# Determination of the share of Zn replaced by Mg at which ZnO (P4_2/mnm) attains a given band gap

The band gap of ZnO (P4_2/mnm) is to be brought to 1.0 eV, with a tolerance of 0.1 eV, by varying the share of Zn replaced by Mg. All values are obtained from PW91 calculations in SIESTA 5.4.2. It is assumed that runs are possible at 0, 25, 50, 75 and 100 % and at no other settings.

The first run, at 100 %, gives 3.2 eV. At the first setting, which lies at one end of those available, the value is too high. It follows that the next candidate is 50 %. This run gives 2.0 eV. If the last two points are joined by a straight line, the target is met at roughly 8 %. At 0 %, the nearest setting that can be used, the result is 1.0 eV. Since this lies within the tolerance, no further run is needed.